The search covers 13 crystals that contain arsenic. Goal: a minimum direct gap of 1.223 eV, within 0.060 eV. Each candidate is run separately with PBE in CP2K. The volume per atom of every candidate is known from earlier calculations and listed below.

| candidate | structure | volume per atom (Å³) |
|---|---|---|
| Al3GaAs2P2 | Pm | 22.3 |
| Al4SbAs2P | Cm | 24.5 |
| Al2Ga2AsP3 | R3m | 21.6 |
| Al2GaAs2P | P3m1 | 22.8 |
| MgSnAs2 | I-42d | 29.0 |
| AlIn2As2P | Cm | 26.5 |
| Al3In2Sb2As3 | Cm | 28.6 |
| Al2GaSb2As | Imm2 | 28.1 |
| AlB2AsP2 | I-4m2 | 15.3 |
| GaIn3AsP3 | Pmm2 | 25.9 |
| TaNbAs2O8 | Pm | 13.2 |
| Al2InSbAs2 | I-4m2 | 27.8 |
| Al2Ga2InAs5 | R3m | 25.0 |

Among crystals that contain arsenic, those with a larger volume per atom mostly have a smaller minimum direct gap, according to earlier results. The choice follows that.

The first candidate is Al2InSbAs2. Its minimum direct gap comes out as 0.481 eV. Below target, so Al3GaAs2P2 is chosen for its smaller volume per atom of 22.3 Å³. It yields 1.598 eV. A straight line through the last two results puts the target at a volume per atom of about 24.1 Å³. Closest among those left is Al4SbAs2P (24.5 Å³), which gives 0.960 eV. The last two points suggest, on a straight line, a volume per atom of about 23.6 Å³. With 22.8 Å³, Al2GaAs2P is the closest remaining choice, giving 1.244 eV. That matches 1.223 eV within the tolerance, so this is the crystal.